Among 10 crystals that contain tellurium, the aim was to find one whose minimum direct gap is 0.428 eV, give or take 0.080 eV. Each candidate was calculated in turn with vdW-DF-cx, using VASP. I should mention that the crystal structures were relaxed beforehand with r2SCAN, not with the method used here.

We already have the mean atomic mass for all of them, as listed here.

```
candidate   structure  mean atomic mass (u)
Mg2TeSe         I-42d                    64
Be4HgTe5          I-4                    87
Cd4TeSe3           Cm                   102
Cd2TeSe         I-42d                   108
Ca2AlAgTe4      I-42m                    91
Cd4HgTe5          I-4                   129
Zn2TeSe         I-42d                    84
In4TeSe2S          Cm                    97
MgSnPb2Te4       P2/m                   133
Cd6TeS5            C2                    80
```

Within crystals that contain tellurium, earlier results point to a smaller minimum direct gap for those with a higher mean atomic mass in most cases, so I used that as a guide.

Be4HgTe5 was calculated first and gave a minimum direct gap of 2.235 eV. Being above the target, this pointed towards a higher mean atomic mass, so I took MgSnPb2Te4 next, with a mean atomic mass of 133 u, and got 0.418 eV. With 0.418 eV, MgSnPb2Te4 is within range of 0.428 eV, which ended the search after two runs.